## Setting the biaxial strain in the (001) plane to reach a chosen volume per atom in Fe3C (Pnma)

We want to find the biaxial strain in the (001) plane at which the volume per atom of Fe3C (Pnma) reaches 9.18 Å³, within 0.03 Å³. We answer this with calculations using PET-OMat-S in UPET. The runs are limited to -2.4, -1.6, -0.8 and 0 %.

The first result, at 0 %, is 9.43 Å³. The result was too high, so the setting had to change. From physics, stretching a crystal usually gives it more volume. This points to -0.8 %, which gave 9.34 Å³.

A linear estimate from the last two runs gives about -2.22 %. The closest setting we have is -2.4 %. The run there gives 9.10 Å³. We draw a straight line through the last two results. It meets the target at about -1.87 %. So we run at -1.6 %, the closest available setting, and get 9.23 Å³. -2.4 % and -1.6 % are neighbouring settings. Their results enclose the target of 9.18 Å³. Still, both miss the tolerance. The nearer result is for -1.6 %, at 9.23 Å³. A straight line between them meets the target at about -1.91 %.

The table below lists all runs in the order they were made.

| strain (%) | volume per atom (Å³) |
|---|---|
| 0 | 9.43 |
| -0.8 | 9.34 |
| -2.4 | 9.10 |
| -1.6 | 9.23 |